Here the task is to find which biaxial strain in the (001) plane gives In4SbAs2P (Pmm2) a density of 5.396 g/cm³, within 0.010 g/cm³, and PBEsol calculations in VASP do the work. Keep in mind, though, that runs are possible at -2.4, -1.2, 0, +1.2 and +2.4 % and nowhere in between.

Beginning at 0 %, the result is 5.457 g/cm³. What we have so far is too high. Physics helps here: stretching a crystal usually lowers its density. Following that, the next setting is +2.4 %, and it gives 5.355 g/cm³. From the last two runs, a straight line suggests about +1.4 %. So +1.2 % is next, being the nearest we have, and it comes out at 5.402 g/cm³. That result is within the tolerance, and the search ends.